The task is to find, among 14 crystals with the Heusler structure that contain nickel, a crystal with a bulk modulus of 161 GPa, to within 3 GPa. Each candidate is calculated separately with PET-OMat-S in UPET. The following table gives the mean nearest-neighbour distance of the candidates, taken from earlier calculations.

| candidate | mean nearest-neighbour distance (Å) |
|---|---|
| Al2CoNi | 2.49 |
| InNi2Sn | 2.74 |
| ZnNi2Si | 2.46 |
| MnNi2Sb | 2.62 |
| MnNi2Sn | 2.62 |
| LiNi2Ge | 2.45 |
| ZnNi2Cu | 2.47 |
| AlNi2W | 2.56 |
| LiNi2Sn | 2.59 |
| LiNi2Si | 2.39 |
| Al2NiCu | 2.53 |
| MgNi2Sn | 2.67 |
| Al2NiRu | 2.55 |
| TiAl2Ni | 2.64 |

Among crystals with the Heusler structure that contain nickel, a larger mean nearest-neighbour distance has mostly gone with a lower bulk modulus in earlier results. The search uses this to choose candidates.

For ZnNi2Si, the first candidate, the calculation gives 171 GPa.

The result exceeds the target. We pick a crystal with a larger mean nearest-neighbour distance, Al2CoNi at 2.49 Å, and obtain 161 GPa.

The result matches the target of 161 GPa, so this is the crystal sought. The search ends after two runs.